The strain normal to the plane of TiCrMo2B4 (Amm2) is to be brought to -0.510 %, within 0.100 %, by adjusting the biaxial strain in the (100) plane. All runs use PBE in the unnamed code. Only the settings -2, -1, +1 and +2 % are accessible to the calculations.

The first run, at +2 %, gives -0.966 %.

At this stage the result is too low. It is known that a crystal that is stretched in a plane usually gets thinner across it. The search therefore moves to +1 %, where the value is -0.489 %. This lies within the tolerance, and the search ends here.